## Picking a crystal by maximum zone-centre phonon frequency without LO shift among crystals that contain antimony

Which of 10 crystals that contain antimony has a maximum zone-centre phonon frequency without LO shift of 245 cm⁻¹, within 5 cm⁻¹? The maximum zone-centre phonon frequency without LO shift is calculated with PBEsol in GPAW, one candidate at a time.

Each candidate's mean atomic mass is given below. It does not need to be calculated:

```
candidate,structure,mean atomic mass (u)
K2NbSbO6,Fm-3m,39
GaIn3Sb2As2,Pmm2,101
In3SbP2,I-4m2,88
MnAuSb,half-Heusler,125
AlGa2Sb2As,P3m1,81
AlSbAsP,Pmm2,64
K2AgSbCl6,Fm-3m,52
Mg3Sb2,P-3m1,63
Ga3In2SbAs4,Cm,86
CaMg2Sb2,P-3m1,66
```

Earlier results for crystals that contain antimony show that those with a higher mean atomic mass mostly have a lower maximum zone-centre phonon frequency without LO shift, and this guides the choice.

As a first candidate, K2AgSbCl6 gives 283 cm⁻¹. That is too high, so the next candidate should have a higher mean atomic mass: Mg3Sb2, with 63 u. It gives 245 cm⁻¹. Since the result lies within the tolerance, the search is over and this crystal is the one sought.